The mean nearest-neighbour distance of Co3NiSi8 (Pm-3m) is to be brought to 2.258 Å, within 0.003 Å, by choosing the pressure. The calculations use Quantum ESPRESSO with PBEsol. Calculations can be done at 0, 4, 8, 12 and 16 GPa and at no other setting.

At 4 GPa, the first run gives 2.284 Å. It is known that pressure usually brings the atoms closer together. With the current value too high, the search continues at 12 GPa, which yields 2.258 Å. With this value the target of 2.258 Å is met, and no further run is needed.